# Dependence of the density of In2CoNi (P4/mmm) on the share of In replaced by Al and choice of a working point

We look for the share of In replaced by Al that brings the density of In2CoNi (P4/mmm) to 7.9 g/cm³ within 0.2 g/cm³, calculating with PET-OMat-S in UPET 0.3.1. The possible settings for a run are limited to 0, 25, 50, 75 and 100 %, so the answer has to be found among these values.

The first run, at 75 %, gives 7.0 g/cm³. The value lies below the target, and a single point does not tell the direction, so we try 50 % next and obtain 7.8 g/cm³. This is within tolerance: 50 % gives 7.8 g/cm³, close enough to 7.9 g/cm³. That concludes the search after two runs.